Which of 16 crystals that contain magnesium has a bulk modulus of 33.2 GPa, within 3.0 GPa? I calculate the bulk modulus with PET-OMat-S in UPET, one candidate at a time.

From earlier calculations, I already have the mean nearest-neighbour distance for every candidate:

| candidate | structure | mean nearest-neighbour distance (Å) |
|---|---|---|
| LiMgCdPd | F-43m | 2.8237 |
| MgSnN2 | P-4m2 | 2.1027 |
| MgMn6Al3As3 | P-6m2 | 2.5594 |
| Mg3Hg3SeS5 | Cm | 2.5108 |
| Mg2AlCuS4 | I-42m | 2.3322 |
| Mg3PbSe4 | Pm-3m | 2.8748 |
| Ba2Mg4PbSb3 | P-4m2 | 3.0873 |
| MgHgTe2 | I-42d | 2.8353 |
| MgHg3Ge2Se8 | C2 | 2.4933 |
| Mg2Cd2TeSe3 | C2 | 2.6484 |
| Ba2Mg3Hf2Co2 | P2/m | 2.8226 |
| MgZn2SeS2 | I-4m2 | 2.4123 |
| Mg6SbAs3 | R-3m | 2.6948 |
| Mg5Co9P7 | P-6 | 2.2965 |
| CaMg2As2 | P-3m1 | 2.7509 |
| Mg2Cd2Te3Se | Pmm2 | 2.7342 |

In earlier results for crystals that contain magnesium, the bulk modulus mostly falls as the mean nearest-neighbour distance rises, so a larger mean nearest-neighbour distance points to a lower bulk modulus. I picked candidates on that basis.

My first calculation is for Mg2AlCuS4 and gives 65.5 GPa.

Since the value is above the target, I choose MgMn6Al3As3, whose mean nearest-neighbour distance is larger at 2.5594 Å. Its result is 106.2 GPa.

The result for MgMn6Al3As3 moved away from the target, against the rule of thumb, so the mean nearest-neighbour distance is not all that counts. I continue the search. To bring the value down, I pick Mg3PbSe4, with a larger mean nearest-neighbour distance (2.8748 Å), and get 57.3 GPa.

A straight line through the last two results puts the target at a mean nearest-neighbour distance of about 3.0302 Å. Of the remaining candidates, Ba2Mg4PbSb3 comes nearest (3.0873 Å), and it gives 34.7 GPa.

So this crystal is the one I was looking for, found after four runs.